For TiO2 (P3_221), we searched for the biaxial strain in the (11-20) plane yielding a volume per atom of 19.83 Å³ within 0.06 Å³, with each run calculated at the PBEsol level in VASP. Runs can be carried out only at -2.4, -1.2, 0, +1.2 and +2.4 %, with no intermediate settings.

A first calculation at 0 % gives a value of 19.70 Å³.
It is known that stretching a crystal usually gives it more volume. As the value reached so far is too low, the search moves to the side this points to, where +1.2 % gives 19.86 Å³.
This value is within the tolerance, so the search ends after two runs.
An exact value of 19.83 Å³ would correspond, by interpolation, to about +0.97 %.